Find, with PBEsol in VASP 6.6.1, the biaxial strain in the (0001) plane that gives Hf3MoC4 (R-3m) a volume per atom of 11.630 Å³ within 0.020 Å³. The calculations can be run at 0, +0.75, +1.5 and +2.25 % and at no other setting.

At +1.5 %: 11.855 Å³. The value is too high. Since stretching a crystal usually gives it more volume, the next setting is +0.75 %, which gives 11.737 Å³. The last two runs, joined by a straight line, point to about +0.07 %. At 0 %, the closest available, the result is 11.618 Å³. This matches 11.630 Å³ within the tolerance. The search ends after three runs.